The aim was to find which of 10 crystals that contain phosphorus has a band gap of 2.759 eV, within 0.070 eV. Candidates were calculated one after another using B3LYP in VASP. Before these calculations, the structures were relaxed with r2SCAN, which is a different method. The following table lists the mean atomic mass, which is known for every candidate.

| candidate | mean atomic mass (u) |
|---|---|
| AlGa2In2AsP4 (Cm) | 59.5 |
| InP (wurtzite) | 72.9 |
| GaP (wurtzite) | 50.3 |
| AlIn2P3 (Imm2) | 58.3 |
| AlGa4AsP4 (Cm) | 50.5 |
| In3As2P (Imm2) | 87.5 |
| In6SbAsP4 (C222) | 84.1 |
| In2AsP (Cm) | 83.9 |
| Ga3As2P (Imm2) | 65.0 |
| Al2AsP (Cm) | 40.0 |

Earlier results for crystals that contain phosphorus show that those with a higher mean atomic mass mostly have a smaller band gap. This trend guides the choice of candidates.

For the first candidate, InP, the band gap came out as 1.670 eV. With the result below the target, we turned to GaP, whose mean atomic mass of 50.3 u is lower. It yielded 2.616 eV. The last result fell short of the target. We therefore moved to a lower mean atomic mass and calculated Al2AsP (40.0 u), obtaining 2.736 eV. It is therefore the crystal that was looked for. The search required three runs.